The target is a minimum direct gap of 3.878 eV for RbKIBr (P4/mmm), with a tolerance of 0.007 eV, and the setting to be varied is the biaxial strain in the (001) plane. The calculations are done with PBE in FLEUR. For this question, the available settings are 0, +1.2, +2.4 and +3.6 %. Runs at any setting in between cannot be made.

Starting at +1.2 %, the calculation returns 3.926 eV. The value lies above the target. Since one run alone does not indicate the direction to take, a second calculation is done at +3.6 %, which gives 3.831 eV.

By a linear estimate from the two most recent runs, the target lies at about +2.4 %. The calculation at the nearest available setting, +2.4 %, gives 3.878 eV. This is within the tolerance, and the search ends here after three runs.